Locating the biaxial strain in the (001) plane at which Zn2SeS (P-4m2) reached the desired mean nearest-neighbour distance

For Zn2SeS (P-4m2), the aim was to find the biaxial strain in the (001) plane at which the mean nearest-neighbour distance came to 2.317 Å, to within 0.001 Å. This was done by calculations with PET-OMAD-S+D3(BJ), using UPET. No settings other than -3, -2, -1 and 0 % could be used for the runs.

The search began at 0 %, where the value came out at 2.335 Å. The value obtained so far was too high. Since stretching a crystal usually moves its atoms apart, the next run used -2 %, which gave 2.323 Å.

A linear estimate from the last two runs placed the target near -3.0 %. The run was made at the nearest available setting, -3 %, and gave 2.317 Å. Since the value was within the tolerance, the search concluded, having required three runs in all.